The search covers 10 films that contain aluminium. Target: a band gap of 1.64 eV, within 0.10 eV. Each run is one PBEsol calculation in Quantum ESPRESSO for one candidate. Here is the mean nearest-neighbour distance for each candidate, taken from earlier calculations.

```
candidate      crystal structure                    film  mean nearest-neighbour distance (Å)
Al2O3(110)                  C2/m                  11.3 Å                                1.759
CaAlAs(11-20)               P3m1                   5.9 Å                                2.636
Sc3AlN4(010)              P2_1/m                   4.6 Å                                1.966
LiAlF4(110)                    –   9 Å, F at the surface                                1.717
AlMoGe(001)                    –  8 Å, Al at the surface                                2.608
AlN(10-10)              wurtzite                   5.4 Å                                1.796
Al2B2PN3(010)                 Cm                   6.7 Å                                1.599
Mn2AlB2(100)                Cmmm                   8.6 Å                                1.996
Ta2AlCu(110)                Pmmm                   6.9 Å                                2.734
BaAl2In2(010)               Imm2                   7.1 Å                                2.920
```

For films that contain aluminium, a larger mean nearest-neighbour distance mostly means a smaller band gap. We use this to choose the next candidate. We start with BaAl2In2(010). The result is 0.00 eV. The result is below the target. Next: a crystal with a smaller mean nearest-neighbour distance, namely AlMoGe(001) (2.608 Å). Result: 0.00 eV. Below the target. Next candidate: Mn2AlB2(100), with a smaller mean nearest-neighbour distance of 1.996 Å. Result: 0.00 eV. Too low. We move to a smaller mean nearest-neighbour distance and pick Al2B2PN3(010), whose mean nearest-neighbour distance is 1.599 Å. This gives 1.64 eV. This is the crystal we wanted. It took four runs.